Screening crystals that contain zinc for a target minimum direct gap

Task: find which of 10 crystals that contain zinc has a minimum direct gap of 1.737 eV, within 0.080 eV. Minimum direct gap calculated one candidate at a time with LDA+U in VASP. Crystal structures were relaxed with r2SCAN before these calculations.

Candidates with their known mean atomic mass:

```
candidate    structure  mean atomic mass (u)
ZnCu2SiS4       Pmn2_1                 43.60
SrZnO2            Cmcm                 46.25
Zn3Cd2Te4Se        R3m                101.03
Li2ZnSiS4       Pmn2_1                 29.45
MgZn4S5            R3m                 44.61
ZnRh2O4         spinel                 47.89
Zn2CdSe3        P6_3mc                 80.01
MgZnO2            R-3m                 30.42
CaZnO2            R-3m                 34.36
Zn2CdWO6          Imm2                 52.30
```

Among crystals that contain zinc, those with a higher mean atomic mass have mostly had a smaller minimum direct gap in earlier results, so the search uses mean atomic mass as a guide.

1. Run 1, CaZnO2: minimum direct gap 2.611 eV.
2. Above target, so higher mean atomic mass next: Zn2CdWO6, mean atomic mass 52.30 u, gives 1.393 eV.
3. Linear estimate: mean atomic mass about 47.23 u. Closest remaining candidate ZnRh2O4 (47.89 u): 0.808 eV.
4. Away from the target with ZnRh2O4, contrary to what mean atomic mass suggested. Continuing the search. To bring the result up, ZnCu2SiS4 is calculated next, with a lower mean atomic mass of 43.60 u. It gives 1.696 eV.

That meets the target of 1.737 eV, so this crystal is the one looked for. Stopped after four runs.